### Search over biaxial strain in its plane for the minimum direct gap of GaS (single layer)

The question was at which biaxial strain in its plane the minimum direct gap of GaS (single layer) reached 2.2 eV, within 0.1 eV. It was answered with PBE calculations in VASP 6.6.1. Runs were available for 0, +1.2, +2.4 and +4.8 %, and only for these.

The run at +2.4 % came first and yielded 2.0 eV. Since the result was too low and a single run gave no direction, a second run followed at +1.2 %. The result was 2.2 eV. The search ended here, since the result was within the tolerance.